The strain along [010] under uniaxial stress at which LaLuF6 (P2/m) reaches the wanted minimum direct gap

I looked for the strain along [010] under uniaxial stress at which LaLuF6 (P2/m) has a minimum direct gap of 6.83 eV, within 0.01 eV. The runs used PBE in CP2K. Keep in mind that the settings are limited to 0, +0.8, +1.6 and +2.4 %.

I started at +2.4 %. That gave 6.79 eV. My first run was at an end of the range. The value came out too low. That leaves settings on one side only, so I moved to +1.6 %. It gives 6.83 eV. This lies within the tolerance of the target. The search took two runs.